# ZrTi3Si2Ge2 (Pm): reaching a target mean nearest-neighbour distance by varying the pressure

Using the chgnet package with CHGNet 0.3.0, we search for the pressure at which the mean nearest-neighbour distance of ZrTi3Si2Ge2 (Pm) equals 2.48 Å to within 0.01 Å. Only the following settings can be computed: 0, 4, 8, 12 and 16 GPa.

We begin at 0 GPa, which gives 2.56 Å. We know that pressure usually brings the atoms closer together. With the current value too high, this points to 8 GPa as the next setting, and the run there gives 2.51 Å. By a linear estimate through the last two runs, the target lies near 12.8 GPa. The run at 12 GPa, the nearest available setting, gives 2.50 Å. If we draw a straight line through the last two results, it meets the target near 20.0 GPa. We therefore run at 16 GPa, the closest available setting, and obtain 2.48 Å. This is within the tolerance, so the search ends here.